Task: find which of 10 crystals of space group R3 has a band gap of 6.45 eV, within 0.10 eV. The band gap is calculated for one candidate at a time, with HSEsol in VASP. All geometries come from a prior relaxation with PBE.

The search starts from the known mean atomic mass of each crystal, listed here.

```
candidate  mean atomic mass (u)
AlBi3O6                   74.99
CeTaPb2O6                 83.15
ZrFe2PbO6                 50.61
NaH6SeO6F                 14.87
AlB5N6                    13.76
LuY2ScO6                  49.37
NaLiHfWO6                 48.83
NaH6SO6F                  11.74
TiAg2WO6                  54.34
ScIn3O6                   48.54
```

Guide for the choice: among crystals of space group R3, a higher mean atomic mass has mostly come with a smaller band gap in earlier results. NaLiHfWO6 is calculated first and gives 3.94 eV. Too low, so we look for a lower mean atomic mass. NaH6SO6F has 11.74 u. It gives 6.44 eV. That matches the target of 6.45 eV. This is the crystal sought.